The target is a density of 5.1 g/cm³, within 0.3 g/cm³, among 14 crystals of space group Pmmm. We evaluate the candidates singly with MACE-MPA-0 in MACE 0.3.16.

The table lists the mean atomic mass of each candidate, which is already known.

\begin{tabular}{lr}
\hline
candidate & mean atomic mass (u) \\
\hline
VMn3O8 & 28.6 \\
SrHfTiPbO6 & 61.7 \\
HfSi3O8 & 32.6 \\
CoNi2Cu3 & 61.2 \\
VFe2CoN & 47.1 \\
TaNbRu2 & 119.0 \\
Mg2ZnCuO4 & 30.2 \\
Al7Cu4Ru & 45.3 \\
Ce4Cu2AuPd & 123.9 \\
MnFe2Pd3 & 81.0 \\
CoCuRu2 & 81.2 \\
ZrHf3S8 & 73.6 \\
CoNiPtW & 124.1 \\
NaCdHBr2 & 59.2 \\
\hline
\end{tabular}

Earlier work on crystals of space group Pmmm shows the density mostly rising together with the mean atomic mass, so candidates with a higher mean atomic mass are expected to have a higher density. CoNi2Cu3 comes first and gives 8.9 g/cm³. Too high. The next candidate, VMn3O8, has a lower mean atomic mass (28.6 u) and yields 4.7 g/cm³. From a linear estimate, the target lies at a mean atomic mass of about 31.7 u. Among the candidates left, HfSi3O8 is closest with 32.6 u, giving 5.9 g/cm³. Since the value lies above the target, we choose a lower mean atomic mass and calculate Mg2ZnCuO4 (30.2 u), which gives 5.1 g/cm³. This crystal is the one the search looks for, so it ends here.